To find which of 11 crystals of space group P6_3/mmc has an effective electron mass of 0.688 mₑ within 0.020 mₑ, candidates are calculated one at a time with PBE in the unnamed plane-wave code.

The following values of minimum direct gap come from earlier calculations on the candidates.

| candidate | minimum direct gap (eV) |
|---|---|
| ScZn4InO7 | 1.242 |
| CuInS2 | 0.952 |
| Ca3BAsO3 | 2.223 |
| Zn4GaInO7 | 0.967 |
| Ba3BAsO3 | 1.782 |
| LiScO2 | 3.823 |
| LiInO2 | 1.903 |
| Sr3BAsO3 | 2.107 |
| LiCuS | 0.765 |
| RbScO2 | 3.893 |
| AlInO3 | 2.471 |

The choice is guided by a trend seen in earlier results for crystals of space group P6_3/mmc: those with a larger minimum direct gap mostly show a larger effective electron mass.

1. The search starts with Ca3BAsO3, whose effective electron mass comes out as 0.267 mₑ.
2. To bring the value up, a crystal with a larger minimum direct gap is chosen: RbScO2, at 3.893 eV. It gives 0.693 mₑ.

This is the crystal the search was looking for, found after two runs.